### Picking one of the crystals that contain titanium by its density

This search covers 15 crystals that contain titanium. The target is a density of 5.51 g/cm³, within 0.20 g/cm³. We run MACE-MPA-0+D3(BJ) in MACE for one candidate at a time. The mean atomic mass of each candidate is already known. It is listed below.

| candidate | structure | mean atomic mass (u) |
|---|---|---|
| TiGeO4 | F-43m | 30.75 |
| BaCaTi2O6 | Fm-3m | 36.91 |
| BaCaTi2O6 | Imm2 | 36.91 |
| CaTiO3 | Pnma | 27.19 |
| TiGeO4 | P312 | 30.75 |
| SrTiO3 | R3m | 36.70 |
| TiSnPb2O6 | P4mm | 67.70 |
| HfTiO4 | I4_1md | 48.39 |
| TiTaGaO6 | P4_2nm | 43.84 |
| Sr2ZrTiO6 | I4/m | 41.03 |
| Ba2ZrTiO6 | Pmm2 | 50.97 |
| Ba2SrTi3O9 | Cm | 43.32 |
| Ba2TiSnO6 | Fm-3m | 53.72 |
| Hf2TiS6 | C2/m | 66.36 |
| BaTiO3 | Amm2 | 46.64 |

Among crystals that contain titanium, the density is mostly higher where the mean atomic mass is higher. This is known from earlier results. We choose candidates with it in mind.

1. First we calculate Sr2ZrTiO6. Its density is 5.22 g/cm³.
2. The value is below the target. So the next crystal should have a higher mean atomic mass. Ba2SrTi3O9 has 43.32 u, and it gives 5.64 g/cm³.

The search ends here, after two runs. This is the crystal we looked for.